A crystal is sought among 10 crystals that contain tin whose mean nearest-neighbour distance lies within 0.03 Å of 1.97 Å. The candidates are calculated in turn with PBEsol, run in VASP.

The mean atomic mass of each candidate is known beforehand. The values are:

```
candidate   structure  mean atomic mass (u)
Sn3Te2Se         C2/m                 115.1
GeSnSe2          R-3m                  87.3
Cd2Sn2As3P         C2                  89.7
CaNbSnPbO6      F-43m                  55.5
NbSnH4           R-3m                  35.9
NiCuAgSn         Pmmm                  87.2
CdSnO3           Pnma                  55.8
Ti3SnO8          C2/m                  32.5
WSnS5              C2                  66.1
CdSnSe2           R3m                  97.3
```

Earlier results for crystals that contain tin show that those with a higher mean atomic mass mostly have a larger mean nearest-neighbour distance. This guides the choice of candidates.

The search begins with CdSnSe2, and the result is 2.69 Å. A candidate with a lower mean atomic mass should bring the value down. The next one is CaNbSnPbO6, whose mean atomic mass is 55.5 u, and it gives 2.17 Å. Joining the last two results by a straight line gives a mean atomic mass of about 39.4 u for the target. Among those left, NbSnH4 is closest, at 35.9 u, and it gives 1.99 Å. This matches the target of 1.97 Å within the tolerance. The crystal sought has been found.